Search for the biaxial strain in the (0001) plane that gives Te (P3_121) a target strain normal to the plane

At which biaxial strain in the (0001) plane does Te (P3_121) have a strain normal to the plane of -1.2 %? A deviation of up to 0.2 % is accepted. The search uses PBE+D3(BJ) calculations run in Quantum ESPRESSO 7.5. The set of accessible settings is limited to -3, -1.5, +1.5 and +3 %.

The first setting is +3 %. It yields -2.3 %.

Status: the value is too low. Known relation: a crystal that is stretched in a plane usually gets thinner across it. Next setting: -1.5 %. Result: 1.2 %.

Drawing a straight line through the last two runs puts the target at about +1.6 %. The run is made at +1.5 %, as close as possible. It gives -1.2 %.

This matches the target of -1.2 % closely enough. The search ends.